Here we have 11 crystals that contain aluminium, and we want the one whose Young's modulus is 297.92 GPa, within 8.00 GPa. We'll compute Young's modulus candidate by candidate with PET-MAD-S 1.6 in UPET 0.3.1. From earlier calculations we already know the formation energy for every candidate. The table lists them.

| candidate | structure | formation energy (eV/atom) |
|---|---|---|
| GaAlN2 | Pmn2_1 | −1.162 |
| Al5As2P3 | Imm2 | −0.683 |
| Ti2Al2RhIrRu2 | I4mm | −0.978 |
| ScAl4InN6 | P3m1 | −1.345 |
| AlGa2InBiSbAs2 | Pm | −0.275 |
| V2Al | I4/mmm | −0.202 |
| Ti3Al2Mo3C4 | P-3m1 | −0.574 |
| AlGaTe3 | C2/m | −0.389 |
| AlGa2AsN2 | C222_1 | −0.504 |
| Al2Ga4Sb2PN3 | Pm | −0.294 |
| Al8Cu2PtIr | P422 | −0.465 |

For crystals that contain aluminium, a higher formation energy has mostly gone with a lower Young's modulus in earlier results, so that's a useful guide here.

We begin with Ti2Al2RhIrRu2 and get a Young's modulus of 274.64 GPa. Too low. Next is GaAlN2, whose formation energy is lower at −1.162 eV/atom, and it gives 295.77 GPa. That's within the tolerance of the target, so we have found our crystal.